We look for the crystal among 15 crystals of four elements whose effective electron mass is 0.66 mₑ, within 0.03 mₑ, and calculate the effective electron mass of one candidate at a time with PBEsol in Quantum ESPRESSO 7.5.

Previous calculations fix the band gap of every candidate. The table below gathers these results.

| candidate | structure | band gap (eV) |
|---|---|---|
| NaCNO | R3m | 4.40 |
| LiP2HO6 | R32 | 3.32 |
| MgCr4CdSe8 | F-43m | 0.43 |
| SiGeSn2O8 | Imm2 | 1.70 |
| Li2ZrTeO6 | R3 | 2.85 |
| Zn2InPN4 | I-4 | 1.47 |
| Ba2TiSnO6 | Amm2 | 2.21 |
| BaCaHf2O6 | Imm2 | 4.16 |
| AlGaIn2S6 | P1 | 1.43 |
| Al4GaBN6 | P3m1 | 3.49 |
| Be2Cd2TeSe3 | P3m1 | 1.09 |
| AlGa3SbAs3 | Cm | 0.30 |
| LaYAl2O6 | Fm-3m | 3.06 |
| ZrSi3Ge2N8 | R-3m | 0.74 |
| Li6NbAsO8 | P2 | 3.16 |

For crystals of four elements, earlier results link a larger band gap to a larger effective electron mass in most cases, and the search relies on this link.

We begin with Al4GaBN6 and obtain 0.32 mₑ.

Since the value is too low, the search moves to NaCNO, whose band gap is larger at 4.40 eV. Its result is 0.65 mₑ.

With this result, the search has found the crystal it looks for.